Goal: a mean nearest-neighbour distance of 1.5493 Å, within 0.0400 Å. Candidates: 11 crystals that contain aluminium. Method: rVV10 in the unnamed code, one candidate per run. The mean atomic mass is already known for each candidate. The table lists it.

```
candidate,structure,mean atomic mass (u)
Al4Si4Te3S,Pm,53
AlB3N4,P-6m2,14
AlN,zinc blende,20
ZnAlGaSiAs4,I-4,61
AlBP2,Amm2,25
AlB3N4,Imm2,14
AlGa2N3,Fmm2,35
CaAlSiH,P3m1,24
GaAlP2,P-4m2,40
AlGa2BAs4,Pmm2,60
AlBN2,Amm2,16
```

Among crystals that contain aluminium, earlier results link mean atomic mass and mean nearest-neighbour distance: those with a higher mean atomic mass mostly have a larger mean nearest-neighbour distance. This helps us pick. We start with AlBP2. The result is 2.0018 Å. Since the result is too high, we choose a crystal with a lower mean atomic mass. This is AlB3N4 (P-6m2), at 14 u. Its result is 1.5675 Å. This crystal meets the target of 1.5493 Å. The search ends after two runs.